Finding the strain along [010] under uniaxial stress that gives Na3MnPCO7 (P2_1/m) a set transverse strain

Find, with MACE-MPA-0 in MACE, the strain along [010] under uniaxial stress that gives Na3MnPCO7 (P2_1/m) a transverse strain of 0.160 % within 0.040 %. The available settings are -1.6, -0.8, +0.8 and +1.6 %, and no others.

First, at +0.8 %, the result is -0.175 %.

So far the value is too low, and a crystal that is stretched in one direction usually shrinks across it. This points to -0.8 %, giving 0.183 %. This matches 0.160 % within the tolerance. The search ends after two runs.